### Volume per atom of CuBiTeO (P4/nmm) as a function of biaxial strain in the (001) plane

This search finds the biaxial strain in the (001) plane that brings the volume per atom of CuBiTeO (P4/nmm) to 19.876 Å³, with a tolerance of 0.020 Å³. All runs were done with PBE in VASP. Only the settings -1, -0.5, 0, +0.5 and +1 % can be used here, so any value in between has to be judged from these runs.

Run 1 is at 0 % and yields 20.061 Å³. The current value is too high, and stretching a crystal usually gives it more volume. This points to −0.5 % as the next setting. The run gives 19.969 Å³. Drawing a straight line through the last two results, the target falls at about −1.01 %. The nearest setting we can use is −1 %. It gives 19.874 Å³. That meets the target within the tolerance, which ends the search after three runs.